Calculations with PBEsol, performed in Quantum ESPRESSO, are used to find the biaxial strain in the (0001) plane at which AlInS3 (R3c) has an electronic permittivity of 8.318, allowing a deviation of 0.010. Calculations are available only at the settings -1, 0, +1 and +2 %.

At 0 %, the first calculation yields 8.359. This is too high. A single run does not show which way the setting should move, so a second run is made at -1 %. It gives 8.313.

That result is within the tolerance, and the search is complete after two runs. Between the runs, an interpolated estimate gives about -0.89 % as the setting for exactly 8.318.